# Finding the share of Zn replaced by Cd at which ZnO (wurtzite) reaches the wanted Poisson's ratio

We look for the share of Zn replaced by Cd at which ZnO (wurtzite) has a Poisson's ratio of 0.4164, within 0.0030. All runs use PBEsol in the unnamed code. At present, runs can be done only at 0, 33.3, 50, 83.3 and 100 %.

At 100 %, the first run gives 0.4253. Result of the first run: too high, at the end of the range of settings. The search therefore continues on the one remaining side, with 50 %, which gives 0.4015. A linear estimate from the last two runs puts the target near 81 %. We run at 83.3 %, the closest available setting, and get 0.4182. That lies within tolerance of the target of 0.4164. The search ends after three runs.